### How the biaxial strain in the (100) plane is chosen to give Bi4Te3S3 (Cm) a wanted mean nearest-neighbour distance

At which biaxial strain in the (100) plane does the mean nearest-neighbour distance of Bi4Te3S3 (Cm) come to 2.944 Å, within 0.001 Å? This is found out here by a series of calculations with PET-OMat-S+D3(BJ), carried out in UPET 0.3.1. The choice of settings is limited, since a run can be set up only at 0, +0.8, +1.6 and +2.4 %.

To begin with, a calculation is made at 0 %. It gives 2.929 Å.

The result obtained so far is too low. This can be corrected by using the fact that stretching a crystal usually moves its atoms apart. On that basis +0.8 % is chosen, giving 2.935 Å.

The value has moved towards the target, but not far enough. So the setting is moved further in the same direction, to +1.6 %, where 2.940 Å is obtained.

By a linear estimate through the last two points, about +2.24 % would be needed. The run is therefore made at +2.4 %, the nearest available setting, and gives 2.944 Å.

The required accuracy has been reached, and the search is finished with four runs.